The goal is to find, among 12 crystals of space group R-3 that contain oxygen, a crystal whose band gap is 3.980 eV to within 0.100 eV. The band gap was computed with r2SCAN in GPAW, candidate by candidate.

From earlier calculations we already know the formation energy of every candidate:

```
candidate    formation energy (eV/atom)
AlInO3                          −2.4998
Lu4Ti3O12                       −3.5745
MgTiO3                          −3.2252
Al6WO12                         −2.9375
RbSn2Sb3O12                     −1.5346
ScAlO3                          −3.5023
MnSnO3                          −1.8635
Mg6WTeO12                       −2.5640
MnGeO3                          −1.8770
CuSnO3                          −1.2423
Mg6TeSeO12                      −2.2330
CdTiO3                          −2.5279
```

For crystals of space group R-3 that contain oxygen, earlier results suggest that those with a higher formation energy mostly have a smaller band gap. That helps narrow down which candidate to try.

CuSnO3 comes first, at 0.000 eV. That's too low, so next is a crystal with a lower formation energy: MgTiO3, at −3.2252 eV/atom. It gives 4.037 eV. It's within the tolerance, so this is the one. Total: two runs.